The question is this. At which strain along [110] under uniaxial stress does the volume per atom of SiC (zinc blende) reach 10.441 Å³, within 0.010 Å³? We answer it with calculations using PBEsol in VASP. Not every setting can be computed. The runs are limited to 0, +0.8, +1.6 and +2.4 %.

We start at +0.8 %. The result is 10.411 Å³.

Here the result is too low. Since stretching a crystal usually gives it more volume, we can tell where to look rather than guess. The next run uses +2.4 %, and it yields 10.521 Å³.

Drawing a straight line through the last two results, we expect the target near +1.24 %. We run at +1.6 %, the closest setting available, and obtain 10.466 Å³.

We have now tried +0.8 % and +1.6 %, which sit next to each other among the settings. Their results lie on either side of 10.441 Å³, but neither is close enough. The best we can report is +1.6 %, with 10.466 Å³. A straight line between the two points meets the target at roughly +1.24 %.